### Finding a crystal with the wanted transverse speed of sound among crystals that contain indium

The question: which of 10 crystals that contain indium has a transverse speed of sound of 2.272 km/s, within 0.070 km/s? We calculate the transverse speed of sound with PET-OMAD-S in UPET, one candidate at a time. Here are the candidates with their known mean atomic mass:

```json
[
  {"candidate": "AlGaInAs3 (P3m1)", "mean atomic mass (u)": 72.7},
  {"candidate": "GaInS3 (R32)", "mean atomic mass (u)": 56.1},
  {"candidate": "GaIn2Te3 (P-3m1)", "mean atomic mass (u)": 113.7},
  {"candidate": "Al5InP6 (Cm)", "mean atomic mass (u)": 36.3},
  {"candidate": "In2B3P5 (Imm2)", "mean atomic mass (u)": 41.7},
  {"candidate": "CaIn2Sn (P4/mmm)", "mean atomic mass (u)": 97.1},
  {"candidate": "AlGaIn3N5 (Cm)", "mean atomic mass (u)": 51.1},
  {"candidate": "In4SbAs2P (I-42m)", "mean atomic mass (u)": 95.2},
  {"candidate": "GaInAsP3 (P3m1)", "mean atomic mass (u)": 58.7},
  {"candidate": "AlGa2InSb2As2 (Cm)", "mean atomic mass (u)": 84.3}
]
```

Earlier results for crystals that contain indium show that those with a higher mean atomic mass mostly have a lower transverse speed of sound. We use this to guide the choice. The first candidate is CaIn2Sn, and its transverse speed of sound comes out as 1.853 km/s. The value is too low. Going to a lower mean atomic mass, the next candidate is AlGa2InSb2As2 at 84.3 u, giving 2.329 km/s. That matches 2.272 km/s within the tolerance, so this crystal is our answer.